## Setting the density of LuScO3 (P3m1) by varying the biaxial strain in the (0001) plane

At what biaxial strain in the (0001) plane does the density of LuScO3 (P3m1) reach 7.26 g/cm³, to within 0.01 g/cm³? We answer this with PBE calculations in VASP 6.6.1. Calculations are available only at 0, +1.2, +2.4 and +3.6 %, so the answer has to be one of these settings.

Starting at 0 %, we find 7.40 g/cm³.

Because stretching a crystal usually lowers its density and the current value is too high, the search moves to +2.4 %. The result there is 7.26 g/cm³.

Since this is within the tolerance of the target value, the search is complete after two runs.